At which share of Se replaced by S does GeSe2 (I-42d) reach a band gap of 2.0 eV, within 0.1 eV? We determine this by PBEsol calculations with GPAW. In this protocol, the allowed settings are fixed to 0, 25, 50, 75 and 100 %. Intermediate settings cannot be run.

The first run, at 50 %, gives 1.6 eV. The value is below the target. A single run does not show the direction, so we try 100 % next and obtain 2.3 eV. A straight line through the last two runs reaches the target at about 79 %. The nearest available setting is 75 %, which gives 1.9 eV. That is close enough to the target, and no further run is needed.